**A minimum direct gap target and a screen of crystals of space group Cm**

To find a crystal among 10 crystals of space group Cm with a minimum direct gap of 2.201 eV (within 0.100 eV), I calculated candidates one at a time using r2SCAN+D3(BJ)-ATM in the unnamed plane-wave code. From earlier calculations, the mean nearest-neighbour distance of each candidate is already known:

```
candidate     mean nearest-neighbour distance (Å)
Al7AsP6                                     2.368
In7AsP6                                     2.553
Ga7AsP6                                     2.356
Ga2SiGeO7                                   1.710
Ga5InP6                                     2.362
TaNbAl2O8                                   1.858
ScAlGa4N6                                   1.933
Bi2Sb2Te3Se3                                2.916
Al2InSb3                                    2.683
NbVO5                                       1.759
```

Going by earlier results for crystals of space group Cm, those with a larger mean nearest-neighbour distance mostly have a smaller minimum direct gap. This guides which one to try.

The first candidate is TaNbAl2O8, and its minimum direct gap comes out as 4.374 eV.

Too high. Moving to a larger mean nearest-neighbour distance, the next candidate is Al2InSb3 at 2.683 Å, giving 1.254 eV.

A straight line through the last two results puts the target at a mean nearest-neighbour distance of about 2.433 Å. Of those left, Al7AsP6 comes nearest (2.368 Å), and it gives 2.131 eV.

With that, the search is over, since this crystal meets the target within tolerance.